### A screen of crystals of space group P-42_1m for a given minimum direct gap

The aim is to find, among 14 crystals of space group P-42_1m, one with a minimum direct gap of 3.910 eV (tolerance 0.100 eV). Candidates are calculated one by one using HSE06@PBE in GPAW 26.7.0. The calculations use structures previously relaxed with a different method, PBE. The candidates and their previously known mean atomic mass are listed here.

| candidate | mean atomic mass (u) |
|---|---|
| Li3PSe2S2 | 34.2 |
| Lu2Si3N4O3 | 44.9 |
| HgWTeO6 | 67.6 |
| SnSiO4 | 35.1 |
| Y2Si3As4O3 | 50.8 |
| Y2Si3N4O3 | 30.5 |
| Y2Si3P4O3 | 36.2 |
| HfSnO4 | 60.2 |
| ZrSiO4 | 30.6 |
| WSe3 | 105.2 |
| HfSiO4 | 45.1 |
| AlGaWO6 | 41.8 |
| MgZnF4 | 27.6 |
| WSiO4 | 46.0 |

Earlier work on crystals of space group P-42_1m suggests that their mean atomic masses and minimum direct gaps mostly move in opposite directions, a higher mean atomic mass going with a smaller minimum direct gap. That guided the selection here.

Starting with HfSiO4, the calculated minimum direct gap is 5.085 eV.

The value is above the target, so HfSnO4 is chosen for its higher mean atomic mass of 60.2 u. Its result is 4.073 eV.

Taking the last two results as points on a straight line places the target at a mean atomic mass near 62.6 u. With 67.6 u, HgWTeO6 is the nearest remaining candidate. It gives 3.958 eV.

The search ends with this crystal, whose result is within the tolerance.